For ZnCr4CuO8 (I-4m2), the biaxial strain in the (100) plane is varied until the density comes within 0.01 g/cm³ of 5.52 g/cm³. All runs use PBEsol in Quantum ESPRESSO. The choice of setting is limited to 0, +1.2, +2.4 and +3.6 %.

The first calculation is done at +1.2 %. It gives 5.45 g/cm³. The last result was too low. The choice of the next setting follows from the fact that stretching a crystal usually lowers its density. That setting is 0 %. It yields 5.52 g/cm³. The result meets the target within the tolerance. No further runs are needed.